**Which of the crystals that contain tungsten has the wanted formation energy**

I looked for a crystal among 12 crystals that contain tungsten with a formation energy of −2.3450 eV/atom within 0.0800 eV/atom, calculating one candidate at a time with r2SCAN+D3(BJ) in the unnamed plane-wave code. For each candidate, the volume per atom is known from previous calculations:

| candidate | structure | volume per atom (Å³) |
|---|---|---|
| LiWO3 | R-3c | 10.297 |
| TiReW2S8 | Pmm2 | 17.877 |
| Nb2WMoSe4S4 | Pm | 20.010 |
| WSe2 | P6_3/mmc | 20.519 |
| TiW3Te4S4 | Pm | 22.245 |
| TiWS4 | Imma | 18.215 |
| Cu2WP2Cl2 | Fmm2 | 21.753 |
| TiReWMoS8 | Pmm2 | 17.809 |
| WSiO5 | I4mm | 14.571 |
| Nb2W2Se7S | P3m1 | 20.919 |
| WTeSe | R3m | 22.878 |
| W2MoTe3Se3 | Cm | 22.849 |

For crystals that contain tungsten, earlier results show a higher formation energy mostly in those with a larger volume per atom. The search follows this.

I started with Nb2WMoSe4S4. Its formation energy comes out as −0.9802 eV/atom.

The value is too high, so a smaller volume per atom is needed. WSiO5, at 14.571 Å³, gives −2.3375 eV/atom.

This crystal is the one being sought, so the search ends after two runs.